The task is to find, among 12 crystals of four elements, a crystal with a Young's modulus of 105.93 GPa. The tolerance is 7.00 GPa. The calculations use MACE-MPA-0 in MACE 0.3.16, one candidate at a time. We already have the volume per atom of each candidate from earlier calculations. The values are as follows.

| candidate | volume per atom (Å³) |
|---|---|
| TaPb2BiO6 (Pmna) | 15.740 |
| Al6As4PN (Pm) | 20.414 |
| ScCu2PS2 (I4/mmm) | 18.354 |
| HfVCrN3 (I4mm) | 10.109 |
| Al7CoCu4Ir4 (Cmm2) | 13.471 |
| Ba3Nb2SnO9 (P-3m1) | 16.242 |
| Li2NbFe3O8 (R-3m) | 11.576 |
| In4SbAsP2 (R3m) | 29.579 |
| Sr3Ta2NbO9 (P-3m1) | 13.469 |
| Si2Ge3Pb2C (Pmm2) | 22.758 |
| AlIn2As2N (P3m1) | 22.487 |
| Ta5NbC2N (P1) | 13.866 |

Earlier results for crystals of four elements show a pattern. Those with a larger volume per atom mostly have a lower Young's modulus. This guides our choice among them. We start with ScCu2PS2. The calculation gives 51.15 GPa. Since the result is too low, the next candidate has a smaller volume per atom. It is Ta5NbC2N, whose volume per atom is 13.866 Å³. The calculation gives 281.53 GPa. A linear estimate suggests a volume per atom of about 17.287 Å³. No remaining candidate is closer to this than Ba3Nb2SnO9, at 16.242 Å³. The calculation gives 99.51 GPa. The result lies within the tolerance. So this is the crystal sought.